**Matching a wanted formation energy within a set of crystals that contain manganese**

We search among 13 crystals that contain manganese for one with a formation energy of -1.4623 eV/atom. A difference of 0.0900 eV/atom is allowed. Each candidate is calculated in turn with PBE in Quantum ESPRESSO 7.5.

For each candidate we already know the mean atomic mass:

| candidate | structure | mean atomic mass (u) |
|---|---|---|
| MnMoB2 | I4_1md | 43.13 |
| NaMn7O7F | P3m1 | 33.66 |
| Cs2Mn3SeN2 | P6/mmm | 67.20 |
| Li2TaMn3O8 | C2/m | 34.83 |
| Mn2Al3InCo2 | Fmmm | 52.94 |
| Mg6MnO8 | Fm-3m | 21.92 |
| Mn2Ni3Pd3N2 | P4mm | 63.32 |
| Mn2ZnSe4 | spinel | 70.16 |
| Mn3Co2O5 | R-3m | 36.27 |
| Rb2MnAuCl6 | P-3m1 | 63.55 |
| MnFe2Ni7Pt2 | Pmmm | 80.64 |
| MnS2 | Pa-3 | 39.69 |
| Mn2CdTe3 | P-6m2 | 100.85 |

Among crystals that contain manganese, a higher mean atomic mass mostly goes with a higher formation energy. Earlier results show this. It guides our choice.

The search begins with MnMoB2, which gives -0.4689 eV/atom. This lies above the target. So we move to a lower mean atomic mass. Mg6MnO8 has 21.92 u and gives -2.5361 eV/atom. Linear estimate puts the mean atomic mass at about 32.94 u, so NaMn7O7F (33.66 u) is next. It gives -1.4585 eV/atom. It is within the tolerance, so the search ends with this crystal.